**Matching a desired volume per atom across crystals of space group I4/mmm that contain bromine**

The aim is to identify one of 10 crystals of space group I4/mmm that contain bromine with a volume per atom of 32.648 Å³, accurate to 0.800 Å³, and r2SCAN calculations in the unnamed code are carried out candidate by candidate. For all candidates the mean atomic mass is available in advance, as the following table shows.

```
candidate,mean atomic mass (u)
Ag5BrCl4,76.1
Rb3Na2Br5,70.2
Na2PdI2Br4,80.6
Cs3Na2Br5,84.4
Cs2PdI2Br4,105.1
K3Na2Br5,56.3
Cu5BrCl4,53.9
Na4LiBr5,49.8
Ba2Fe2Se2Br2O,80.0
Li5BrCl4,25.6
```

Among crystals of space group I4/mmm that contain bromine, earlier results indicate that a higher mean atomic mass mostly goes together with a larger volume per atom, which served as a guide in selecting the next candidate. Beginning with Ba2Fe2Se2Br2O, one obtains a volume per atom of 23.539 Å³. Too low a result leads next to Cs2PdI2Br4, whose mean atomic mass of 105.1 u is higher, and the calculation gives 36.771 Å³. As the result exceeds the target, the search turns to a crystal with a lower mean atomic mass, namely Cs3Na2Br5 (84.4 u), and obtains 41.350 Å³. With Cs3Na2Br5 the search moves away from the target, which indicates that the mean atomic mass alone does not decide the outcome. Because the last value is too high, Na2PdI2Br4 is chosen next for its lower mean atomic mass of 80.6 u, yielding 32.568 Å³. As this result meets the target within the tolerance, this crystal is the one being looked for, and the search was complete after four runs.